Calculations at the rigid-ion Morse level with LAMMPS were used to find the biaxial strain in the (100) plane for which the mean nearest-neighbour distance of Ba2ZrSnO6 (P4/mmm) equals 2.2413 Å to within 0.0020 Å. The search is limited to the values -1.5, 0, +1.5 and +3 %, at which calculations can be performed.

At −1.5 %, a value of 2.2162 Å was obtained. The value obtained so far was too low. Since stretching a crystal usually moves its atoms apart, the search moved to 0 %, which gave 2.2415 Å. Agreement within the tolerance was thereby reached after two runs, and the search was ended. Exactly 2.2413 Å would be reached at approximately −0.01 %, as estimated by interpolation between the runs.